The question addressed here is which pressure gives K4ZnAs2 (R-3m) a lattice parameter c of 26.43 Å, to within 0.03 Å. Runs are carried out with PBEsol in SIESTA. The set of permitted settings is limited to 0, 0.5, 1 and 1.5 GPa, and any run must use one of these.

At 0 GPa, the starting point, the result is 26.77 Å. The value so far is too high. Since pressure usually shortens the lattice parameters, the next setting lies on the side this indicates, and 0.5 GPa gives 26.58 Å. On a linear estimate from the two most recent runs, the target lies near 0.89 GPa. A run at 1 GPa, the nearest available setting, gives 26.41 Å. The search therefore stops at 1 GPa, where the value of 26.41 Å meets the target of 26.43 Å. In all, three runs were needed.